### How the share of As replaced by P was adjusted to set the linear thermal expansion coefficient at 300 K of AlAs (zinc blende)

Our goal was a linear thermal expansion coefficient at 300 K of 3.13 ×10⁻⁶/K, within 0.05 ×10⁻⁶/K, for AlAs (zinc blende). The question was which share of As replaced by P gave this, and we found out by calculation with PBEsol in VASP. We restricted ourselves to 0, 25, 50, 75 and 100 %, because no calculations could be carried out at any other setting.

The first run, at 50 %, gave 3.39 ×10⁻⁶/K. That was too high. To learn which way the value changed, we ran a second calculation at 0 %, which gave 3.89 ×10⁻⁶/K. A linear estimate from the last two runs put the target near 76 %. We used 75 %, the closest setting we could take, and obtained 3.14 ×10⁻⁶/K. That result fell within the tolerance of the target, and we ended the search after three runs.